A wanted mean nearest-neighbour distance sought among crystals that contain cobalt

Among 9 crystals that contain cobalt, one with a mean nearest-neighbour distance of 2.651 Å, within 0.020 Å, is sought. The mean nearest-neighbour distance is calculated for one candidate after another with HSE06 in the unnamed plane-wave code. The table below gives the mean atomic mass, which is known beforehand for each candidate.

```json
[
  {"candidate": "Ba3Co", "structure": "Cmmm", "mean atomic mass (u)": 117.7},
  {"candidate": "In2Co", "structure": "Fddd", "mean atomic mass (u)": 96.2},
  {"candidate": "CoNiSe2", "structure": "R-3m", "mean atomic mass (u)": 68.9},
  {"candidate": "TaNb5Co4Cu2", "structure": "I4/mmm", "mean atomic mass (u)": 84.0},
  {"candidate": "CoGe2", "structure": "I4/mcm", "mean atomic mass (u)": 68.1},
  {"candidate": "CoN", "structure": "zinc blende", "mean atomic mass (u)": 36.5},
  {"candidate": "FeCo", "structure": "CsCl type", "mean atomic mass (u)": 57.4},
  {"candidate": "Al4CoNi", "structure": "P4/mmm", "mean atomic mass (u)": 37.6},
  {"candidate": "CoNiSi2", "structure": "Pmc2_1", "mean atomic mass (u)": 43.4}
]
```

The choice is guided by earlier results for crystals that contain cobalt, in which those with a higher mean atomic mass mostly have a larger mean nearest-neighbour distance.

As the first candidate, FeCo is calculated, and its mean nearest-neighbour distance comes out as 2.485 Å.

As the value is too low, CoNiSe2 is calculated next, its mean atomic mass being higher at 68.9 u. The result is 2.334 Å.

With CoNiSe2, the search moves away from the target despite the rule of thumb, indicating that the mean atomic mass is not all that counts. Further candidates are considered. As the value is too low, TaNb5Co4Cu2 is calculated next, its mean atomic mass being higher at 84.0 u. The result is 2.639 Å.

This crystal is therefore the one sought, and the search is ended.